### Band gap as a selection criterion for crystals that contain oxygen

The aim is to identify which of 10 crystals that contain oxygen has a band gap of 1.589 eV within 0.060 eV. Candidates are calculated one after another with LDA in PySCF. The geometries are those obtained from an earlier relaxation with r2SCAN. For all candidates, the mean atomic mass is available in advance, as listed below.

| candidate | structure | mean atomic mass (u) |
|---|---|---|
| ZrSO | half-Heusler | 46.43 |
| Sr2HfFeO6 | Fm-3m | 50.56 |
| GeO2 | rutile | 34.88 |
| LaScO3 | P-6m2 | 46.37 |
| Hf4O | Pm-3m | 145.99 |
| Sr2TiRuO6 | P4/mmm | 42.02 |
| ZrSeO | half-Heusler | 62.06 |
| ZnO | CsCl type | 40.69 |
| KYSn2O6 | Fm-3m | 46.14 |
| ZnAlNO | Pmc2_1 | 30.59 |

In earlier results for crystals that contain oxygen, the band gap is mostly smaller when the mean atomic mass is higher. The selection of candidates is based on this.

As the first candidate, ZnAlNO is calculated, and its band gap comes out as 2.017 eV.

This result is above the target, so a crystal with a higher mean atomic mass is taken next: Sr2HfFeO6, whose mean atomic mass is 50.56 u. It gives 0.000 eV.

Drawing a straight line through the last two points, the target should sit near a mean atomic mass of 34.83 u. GeO2 is nearest among those left, with 34.88 u, and comes out at 1.593 eV.

This is within the tolerance around the target of 1.589 eV, so this crystal is the one sought. The search is ended after three runs.